The search covers 12 crystals of space group Cm, with the aim of finding a maximum zone-centre phonon frequency without LO shift of 265.67 cm⁻¹ (tolerance 30.00 cm⁻¹). Candidates were calculated one after another with MACE-MPA-0 in MACE. Values of the bulk modulus from earlier calculations are collected below for all candidates.

| candidate | bulk modulus (GPa) |
|---|---|
| Al5As4P | 87 |
| MgZn5Se6 | 55 |
| Sc2SiGeO7 | 148 |
| AlGa5As2P4 | 81 |
| AlIn4SbP4 | 66 |
| Sn5Sb | 47 |
| MgSnS3 | 49 |
| Ta2RuCN2 | 196 |
| Y2HfSiO7 | 106 |
| Mg2ZnCdSe4 | 46 |
| NbReSi2Ge2 | 174 |
| Al5Sb2As2P | 68 |

The choice of candidates relied on earlier results for crystals of space group Cm, in which the maximum zone-centre phonon frequency without LO shift is mostly higher where the bulk modulus is higher. The first candidate is Y2HfSiO7, with a maximum zone-centre phonon frequency without LO shift of 902.71 cm⁻¹. To lower the result, a candidate with a lower bulk modulus was selected: Mg2ZnCdSe4, with 46 GPa. It gives 273.33 cm⁻¹. This crystal is the one sought, and the search ends after two runs.